The aim is to find the biaxial strain in the (001) plane at which the in-plane stress of TiO2 (I4_1/amd) reaches 3.149 GPa, to within 0.600 GPa. This is answered with PBEsol calculations in Quantum ESPRESSO 7.5. It should be borne in mind that the workflow permits runs at -2, -1, +1 and +2 % alone.

The first run, at -1 %, gives -2.814 GPa. It is known that more stretching needs more tensile stress. With the present value too low, the search therefore moves to +2 %, which returns 5.830 GPa. Fitting a straight line to the last two results puts the target at roughly +1.1 %. The closest setting that can be used is +1 %, and it gives 2.850 GPa. That lies within tolerance of the target of 3.149 GPa, and the search stops after three runs.